Here is the search for a maximum gap near the Fermi level of 4.54 eV, within 0.10 eV, among 9 calcium-doped crystals. The maximum gap near the Fermi level was calculated for one candidate at a time, with r2SCAN in the unnamed code. The table below gives the distance to the site's neighbours for each candidate, taken from earlier calculations.

```
candidate	crystal structure	defect	mean distance to neighbours (Å)
GaSb	zinc blende	Ca-doped, cell of 32 atoms	2.97
YNbO4	P2/c	Ca-doped, cell of 24 atoms	2.43
Sr2NiTeO6	I4/m	Ca-doped, cell of 50 atoms	2.63
Mg2AlAgS4	I-42m	Ca-doped, cell of 64 atoms	2.67
PbTe	rock salt	Ca-doped, cell of 32 atoms	3.23
ZnS	P6_3mc	Ca-doped, cell of 32 atoms	2.60
ScTaO4	P2/c	Ca-doped, cell of 24 atoms	2.29
CuInS2	I-42d	Ca-doped, cell of 32 atoms	2.66
ZnTe	wurtzite	Ca-doped, cell of 36 atoms	2.97
```

Past results for calcium-doped crystals show the distance to the site's neighbours and maximum gap near the Fermi level moving in opposite directions for the most part, with a larger distance to the site's neighbours generally meaning a smaller maximum gap near the Fermi level. That shaped the order of the search.

The search began with Ca-doped ZnTe, giving 1.78 eV.

Too low, so I moved to a crystal with a smaller distance to the site's neighbours, namely Ca-doped YNbO4 (2.43 Å), which gave 3.87 eV.

The value falls short, which calls for a smaller distance to the site's neighbours. Ca-doped ScTaO4, with 2.29 Å, gave 4.48 eV.

So this is the crystal in question, and the search ended after three runs.